Which of 9 crystals that contain selenium has an elastic constant C11 of 70.14 GPa, within 0.80 GPa? This was determined by calculating the elastic constant C11 of one candidate at a time in UPET with PET-OMAD-S.

The following table lists the previously calculated volume per atom of each candidate.

| candidate | structure | volume per atom (Å³) |
|---|---|---|
| Zn3Cd3HgSe7 | R3m | 25.692 |
| Hg5TeSe4 | I-4m2 | 29.964 |
| ZnCd2HgSe4 | P-4m2 | 26.763 |
| Rb2SeBr6 | Fm-3m | 31.885 |
| MgZnSeS | P3m1 | 22.452 |
| MgCd5Se3S3 | P3m1 | 26.055 |
| Sn5Te4Se | I4/mmm | 30.073 |
| NaLiSe | P4/nmm | 19.730 |
| Be5CdSe6 | P3m1 | 18.533 |

For crystals that contain selenium, earlier results show that a larger volume per atom mostly goes with a lower elastic constant C11. This was used to guide the choice.

A first calculation for ZnCd2HgSe4 yields 80.61 GPa.

As the result is above the target, Hg5TeSe4 was chosen next for its larger volume per atom (29.964 Å³). This gives 70.29 GPa.

With the target of 70.14 GPa matched within tolerance, the search ends at this crystal after two runs.